The volume per atom of Ta3NbN4O4 (Cm) is to be brought to 13.81 Å³, within 0.03 Å³, by varying the biaxial strain in the (001) plane. Each run is a PBEsol calculation in VASP. The accessible settings are limited to 0, +1, +2 and +3 %.

The first run, at 0 %, gives 13.42 Å³. So far the value is too low, and stretching a crystal usually gives it more volume. Hence the next run uses +1 %. Result: 13.61 Å³. By a straight line through the last two points, the target lies at about +2.1 %. +2 % is nearest and gives 13.81 Å³. The run at +2 % gives 13.81 Å³ and meets the target. In all, three runs were needed.